### The strain along [0001] under uniaxial stress that gives W2MoSe2S4 (P3m1) a chosen band gap

At what strain along [0001] under uniaxial stress does the band gap of W2MoSe2S4 (P3m1) come to 0.54 eV, within a tolerance of 0.01 eV? Calculations with LDA in SIESTA 5.4.2 are used to find out. Atomic positions and cells were taken from a prior relaxation with PBE+D3(BJ). Calculations for this entry are available only at -2, -1, 0, +1 and +2 %.

The first run, at 0 %, gives 0.67 eV. The value lies above the target. With only one point it is unclear in which direction to move, so the next run is at −2 %. It gives 0.54 eV. The result lies within the allowed deviation from the target, so the search ends after two runs.